Search for the strain along [110] under uniaxial stress that gives ZrO2 (P4_2/nmc) a target density

The question is at which strain along [110] under uniaxial stress the density of ZrO2 (P4_2/nmc) reaches 5.85 g/cm³, within 0.01 g/cm³. Calculations with PBE in GPAW 26.7.0 answer it. The set of accessible settings is limited to 0, +1, +2 and +3 %.

The search starts at 0 %. The result is 5.96 g/cm³. The last result was too high. It follows from physics that stretching a crystal usually lowers its density. The search accordingly proceeds to +2 %. The run gives 5.89 g/cm³. By a straight line through the last two points, the target lies near +3.1 %. +3 % is the nearest setting available. It yields 5.85 g/cm³. The setting +3 % gives 5.85 g/cm³. The target is met after three runs.